**Change in volume per atom of Ni2AsP (C2/m) as a function of pressure**

We look for the pressure that brings the change in volume per atom of Ni2AsP (C2/m) to -4.248 % (tolerance 0.200 %), calculating with PBEsol in SIESTA. Runs are restricted to 2, 4, 6 and 8 GPa, and no other settings can be requested.

The search begins at 6 GPa, with a result of -3.309 %. The result lies above the target. To find the direction, a second run at 2 GPa follows, giving -1.217 %.

A linear estimate from the last two points puts the target near 7.8 GPa. We run at 8 GPa, the closest setting, and get -4.299 %. With this result inside the tolerance, the search is complete.